The pressure at which Tl (hcp) reaches the wanted lattice parameter c

For Tl (hcp), we want a lattice parameter c of 5.5514 Å (within 0.0030 Å) and ask which pressure gives it. Calculations with PET-OMat-S in UPET were used to find out. Only the settings 0, 0.5, 1 and 2 GPa were possible for the runs.

The run at 0 GPa comes out at 5.5814 Å. Since pressure usually shortens the lattice parameters and our value was too high, it made sense to try 0.5 GPa next. That run gave 5.5630 Å. From a straight line through the last two runs we expect the target at about 0.82 GPa. The nearest setting is 1 GPa, giving 5.5495 Å. This meets the target of 5.5514 Å within the tolerance, which ends the search.